Finding the biaxial strain in its plane that gives Hf2Te3S3 (single layer) a chosen film height

The task is to find the biaxial strain in its plane at which Hf2Te3S3 (single layer) has a film height of 6.32 Å, within 0.01 Å. The calculations are carried out with PBEsol in the unnamed code. The runs are restricted to 0, +1, +2 and +3 %, and no other settings can be used.

The first run, at +2 %, gives 6.36 Å.
Since the value is too high and one run cannot indicate the direction, we try +3 % next. This gives 6.32 Å.
That is within the tolerance, so the search finishes after two runs.